# Tuning the strain normal to the plane of Ta3S2 (Aem2) through the biaxial strain in the (100) plane

At which biaxial strain in the (100) plane does the strain normal to the plane of Ta3S2 (Aem2) reach -0.7 %, within 0.2 %? We answer this with a series of PBE calculations in the unnamed code. Because the runs could be performed only at -3, -1.5, +1.5 and +3 %, the search for the wanted value is restricted to these settings.

We begin at -3 %, which yields 1.7 %.

The value so far was too high. Because a crystal that is stretched in a plane usually gets thinner across it, the next run used -1.5 %, which gave 0.8 %.

Following a linear estimate of about +1.0 % from the last two runs, we take the closest available setting, +1.5 %, which gives -0.7 %.

The result falls within the tolerance, which ends the search after three runs.

Taken together, the runs form the sequence shown in the table below, from first to last.

| strain (%) | normal strain (%) |
|---|---|
| -3 | 1.7 |
| -1.5 | 0.8 |
| 1.5 | -0.7 |